Problem: which of 10 crystals that contain niobium has a transverse speed of sound of 5.173 km/s, within 0.090 km/s? I calculate the transverse speed of sound with PET-MAD-S 1.6 in UPET 0.3.1, one candidate at a time.

For each candidate I already know the mean nearest-neighbour distance from earlier calculations:

<table>
<tr><th>candidate</th><th>mean nearest-neighbour distance (Å)</th></tr>
<tr><td>Ti2NbGe6 (C222)</td><td>2.64</td></tr>
<tr><td>Nb3Te4 (P6_3/m)</td><td>2.80</td></tr>
<tr><td>HfNb5N6 (R32)</td><td>2.21</td></tr>
<tr><td>TiNbAlC (P6_3mc)</td><td>2.31</td></tr>
<tr><td>NbVBC (P3m1)</td><td>1.97</td></tr>
<tr><td>NbMo2N3 (P-6m2)</td><td>2.19</td></tr>
<tr><td>Ta4NbN5 (P-6m2)</td><td>2.22</td></tr>
<tr><td>Nb12Al2GaSn (Fm-3)</td><td>2.67</td></tr>
<tr><td>ZrNbGe4 (F222)</td><td>2.68</td></tr>
<tr><td>TaNbAsP (Pc)</td><td>2.56</td></tr>
</table>

Among crystals that contain niobium, a larger mean nearest-neighbour distance has mostly gone with a lower transverse speed of sound in earlier results, and this guides my choice. My first choice is Ta4NbN5, which gives 4.020 km/s. To bring the value up I need a smaller mean nearest-neighbour distance, so I calculate NbVBC (1.97 Å) and find 5.169 km/s. This is the crystal I was looking for, found after two runs.